### Searching crystals of space group Pm-3m for a target Young's modulus

Among 12 crystals of space group Pm-3m, we look for one with a Young's modulus of 70 GPa within 10 GPa, calculating the Young's modulus with PBE in VASP for one candidate at a time. Earlier calculations give the mean nearest-neighbour distance of each candidate, as the following table lists.

| candidate | mean nearest-neighbour distance (Å) |
|---|---|
| CeB6 | 1.83 |
| LiNi3C | 2.03 |
| AlIn3N4 | 2.29 |
| Ca4S3O | 2.77 |
| YIn3N4 | 2.39 |
| Sc3InN | 2.42 |
| Sc3TiN4 | 2.22 |
| Ga3InN4 | 2.21 |
| Hf3TiN4 | 2.24 |
| NbO | 2.13 |
| SnPb3Te4 | 3.26 |
| CdPb3Se4 | 3.06 |

For crystals of space group Pm-3m, earlier results link a larger mean nearest-neighbour distance to a mostly lower Young's modulus, and the search relies on this link.

The first candidate is YIn3N4, and its Young's modulus comes out as 237 GPa. The result is too high. A larger mean nearest-neighbour distance points to Ca4S3O, with 2.77 Å, and the calculation gives 107 GPa. We continue with CdPb3Se4, whose mean nearest-neighbour distance is larger at 3.06 Å, because the last result is too high. This yields 65 GPa. This crystal meets the target of 70 GPa, and the search stops.